I have 14 crystals of space group P4/mmm to choose from and want one with a formation energy of −2.58 eV/atom, within 0.10 eV/atom. The formation energy is calculated with r2SCAN in the unnamed plane-wave code, candidate by candidate.

From earlier calculations I already know the mean nearest-neighbour distance of each candidate:

| candidate | mean nearest-neighbour distance (Å) |
|---|---|
| TaWC2 | 2.2058 |
| CaZr2PbO6 | 2.2271 |
| Cs2AuBiI6 | 3.2239 |
| TiVSi2 | 2.4817 |
| BaCaSn2O6 | 2.1909 |
| NaLaHf2O6 | 2.2003 |
| CsCa2Nb3O10 | 2.0660 |
| NbCu2Ir | 2.6231 |
| Cd3SnTe2S2 | 2.8539 |
| InBi2BrO4 | 2.3888 |
| Ti2AlMo | 2.7297 |
| ZnHgTeS | 2.7597 |
| Sr2TiPbO6 | 2.1446 |
| TiTaAl6 | 2.7043 |

Earlier results on crystals of space group P4/mmm link a larger mean nearest-neighbour distance to a higher formation energy in most cases, and I rely on that when picking candidates.

1. I start with TaWC2, whose formation energy comes out as −0.24 eV/atom.
2. To bring the value down, I go to a crystal with a smaller mean nearest-neighbour distance: Sr2TiPbO6 (2.1446 Å). It gives −2.60 eV/atom.

This candidate is the one I wanted, found after two runs.